# Selecting one of the films with (11-20) faces by its net spin moment per atom

Among 11 films with (11-20) faces, we look for one with a net spin moment per atom of 0.25 μB ± 0.06 μB. Candidates are calculated one by one with PBEsol in the unnamed plane-wave code. From earlier calculations, the candidates have the following mean nearest-neighbour distances:

```
candidate            crystal structure                     film  mean nearest-neighbour distance (Å)
LiGdSe2(11-20)                    R-3m                    6.1 Å                                 2.70
HfVN2(11-20)                     P-6m2                    3.6 Å                                 1.98
Ti3V10Cr2C10(11-20)                  –   7 Å, Cr at the surface                                 1.96
Ba3Ni3Br4F14(11-20)                  –  11 Å, Br at the surface                                 2.02
Co6Cu(11-20)                      R-3m                    6.1 Å                                 2.36
CeNiAs(11-20)                 P6_3/mmc                    8.1 Å                                 2.50
Zr2Ti3V10C10(11-20)                  –   7 Å, Zr at the surface                                 1.97
Mn3Cd2Te5(11-20)                   R3m                    6.8 Å                                 2.68
CoCu(11-20)                    WC type                    7.4 Å                                 2.36
Co2Ni2Pt(11-20)                    R3m                    6.4 Å                                 2.38
FeCo6(11-20)                      R-3m                    4.9 Å                                 2.36
```

In earlier results on films with (11-20) faces, the net spin moment per atom was mostly larger for those with a larger mean nearest-neighbour distance. This trend guides the choice.

The first calculation, for Ti3V10Cr2C10(11-20), gives a net spin moment per atom of 0.14 μB.

The last result is below the target, so Ba3Ni3Br4F14(11-20) follows, whose mean nearest-neighbour distance of 2.02 Å is larger. It yields 0.22 μB.

The result meets the target, so this crystal ends the search.